## LiC (Immm): tuning the maximum zone-centre phonon frequency without LO shift through the biaxial strain in the (001) plane

Calculations with PBE+D3(BJ) in SIESTA are used to find a biaxial strain in the (001) plane for LiC (Immm). At that setting, the maximum zone-centre phonon frequency without LO shift should equal 1859.7 cm⁻¹ within 2.0 cm⁻¹. The choice of setting is limited. A run can be made at 0, +1.5, +3 and +4.5 % only.

A first calculation at 0 % yields 1872.1 cm⁻¹. The value from the first run is too high. That run used the outermost setting, so nothing lies further in that direction. We therefore turn to +3 %, and obtain 1848.4 cm⁻¹. A straight line through the last two runs reaches the target at about +1.6 %. The nearest available setting is +1.5 %. It gives 1859.3 cm⁻¹. The result is close enough to 1859.7 cm⁻¹. The search is complete after three runs.